# Matching a target minimum direct gap within a set of crystals of four elements

The task is to identify which of 15 crystals of four elements has a minimum direct gap of 2.4 eV, within 0.1 eV. The minimum direct gap is calculated with PBE0@PBE in GPAW, one candidate at a time. Structural relaxation was carried out beforehand with a different method, PBE. Known values of the mean atomic mass are listed for each candidate in the table below.

| candidate | structure | mean atomic mass (u) |
|---|---|---|
| NaYZr2O6 | Amm2 | 39.0 |
| ZrSi2GeO8 | I-4m2 | 29.0 |
| AlGaIn2P4 | P3m1 | 56.3 |
| Cd3TeSeS | Imm2 | 96.0 |
| AlGaInN3 | Cm | 42.3 |
| ZnSn2PbO6 | Cm | 60.6 |
| Mg2SiSnAs4 | C2 | 61.9 |
| MgHgTeSe | R3m | 107.9 |
| KAgSnF6 | F-43m | 42.2 |
| KLiNb2O6 | R3 | 32.8 |
| Zn2Al3GaO8 | Cm | 29.2 |
| Lu2ZrS2N2 | P-6m2 | 76.2 |
| Li16Sb2N8O | R-3 | 17.9 |
| AlGa2InO6 | R3 | 37.7 |
| MgCd2SnSe4 | Pmm2 | 85.5 |

In earlier results for crystals of four elements, the crystals with a higher mean atomic mass mostly have a smaller minimum direct gap. The search makes use of this.

1. KLiNb2O6 is calculated first. Its minimum direct gap is 5.2 eV.
2. The value is above the target. A higher mean atomic mass is therefore sought, and MgCd2SnSe4 (85.5 u) is calculated next, giving 2.7 eV.
3. A linear estimate from the two latest results gives a mean atomic mass of approximately 91.8 u. Of the candidates not yet calculated, Cd3TeSeS lies nearest at 96.0 u, and it yields 1.8 eV.

No untried candidate has a mean atomic mass between 85.5 u and 96.0 u, which is the range indicated by the results so far and by the rule guiding the search. The search is therefore closed after three runs. The closest result was 2.7 eV, for MgCd2SnSe4.